Question: which of 13 crystals of three elements reaches a mean nearest-neighbour distance of 2.17 Å, within 0.04 Å? I compute candidates one by one using WC in Quantum ESPRESSO. The mean atomic mass is already known for each candidate, as listed below.

```
candidate         structure  mean atomic mass (u)
Al2InAs3               P3m1                  65.6
Sc2ZnIr             Heusler                  86.9
Al3InP4               P-43m                  40.0
YVO4               I4_1/amd                  34.0
SrHfO3     cubic perovskite                  62.8
TiMoC                   R3m                  51.9
Ga2SeO2              I4/mmm                  50.1
LaLuO3                 P3m1                  72.4
AlInAu6              P4/mmm                 165.5
SrNbO3     cubic perovskite                  45.7
ZrNbN2               P4/mmm                  53.0
Sc2BC2               I4/mmm                  24.9
B2PN                 Pmc2_1                  16.7
```

I rely on a trend from earlier results for crystals of three elements: those whose mean atomic mass is higher mostly have a mean nearest-neighbour distance that is larger.

The first candidate is ZrNbN2, and its mean nearest-neighbour distance comes out as 2.24 Å.

The result is above the target. Next is SrNbO3, whose mean atomic mass is lower at 45.7 u. It gives 2.18 Å.

That puts it within the tolerance of the target, so this is the crystal sought, found after two runs.